Which biaxial strain in the (0001) plane gives Ti4MoN5 (R-3m) a strain normal to the plane of -1.69 %, to within 0.20 %? PBE runs in VASP 6.6.1 settle this. The accessible settings are limited to -2, -1, +1 and +2 %.

A first run at -1 % yields 0.81 %.

The result so far is too high. As a crystal that is stretched in a plane usually gets thinner across it, the search moves to +2 %, which yields -1.60 %. This matches the target of -1.69 % within the tolerance, so the search ends after two runs.